**Locating a target transverse strain for MnNi2Sn (Heusler) by varying the strain along [110] under uniaxial stress**

To find the strain along [110] under uniaxial stress that brings the transverse strain of MnNi2Sn (Heusler) to -0.45 % within 0.08 %, a series of PBEsol calculations was run in VASP 6.6.1. Calculations are, however, available only at -2, -1, +1 and +2 %, so the answer must be drawn from these settings alone.

A first calculation at -1 % produces 0.42 %. +2 % is the setting taken next. The reasoning is straightforward: the value is at present too high, and a crystal that is stretched in one direction usually shrinks across it. At +2 % the calculation gives -0.77 %. A straight line through the last two runs reaches the target at about +1.2 %. The nearest available setting is +1 %, which gives -0.41 %. This falls within the tolerance, and the search concludes after three runs.